The target was a band gap of 4.07 eV, within 0.10 eV. The candidates were 10 crystals that contain lead. I calculated one at a time, with r2SCAN in VASP 6.6.1. From earlier calculations, the candidates have the following mean nearest-neighbour distances.

```json
[
  {"candidate": "Hg3PbTe4 (Pm-3m)", "mean nearest-neighbour distance (Å)": 3.11},
  {"candidate": "SrZr2PbO6 (Cmmm)", "mean nearest-neighbour distance (Å)": 2.21},
  {"candidate": "SnPbB2O6 (R-3)", "mean nearest-neighbour distance (Å)": 1.57},
  {"candidate": "Y5Pb3 (P6_3/mcm)", "mean nearest-neighbour distance (Å)": 3.14},
  {"candidate": "ZnHg2PbS4 (R3m)", "mean nearest-neighbour distance (Å)": 2.52},
  {"candidate": "Zn3PbS4 (Pm-3m)", "mean nearest-neighbour distance (Å)": 2.67},
  {"candidate": "Zn3Pb3Se4S2 (P4mm)", "mean nearest-neighbour distance (Å)": 2.53},
  {"candidate": "BeHg2PbTe4 (R3m)", "mean nearest-neighbour distance (Å)": 2.74},
  {"candidate": "ZrHf2Pb3O9 (Cmmm)", "mean nearest-neighbour distance (Å)": 2.19},
  {"candidate": "MgPb3 (Cu3Au type)", "mean nearest-neighbour distance (Å)": 3.44}
]
```

For crystals that contain lead, earlier results show a clear trend. A larger mean nearest-neighbour distance usually means a smaller band gap. So I picked candidates with that in mind.

The first candidate was Zn3PbS4. Its band gap came out at 0.00 eV.

Too low. Next was SnPbB2O6, with a smaller mean nearest-neighbour distance of 1.57 Å. The result was 4.03 eV.

This one fits, so I stopped here.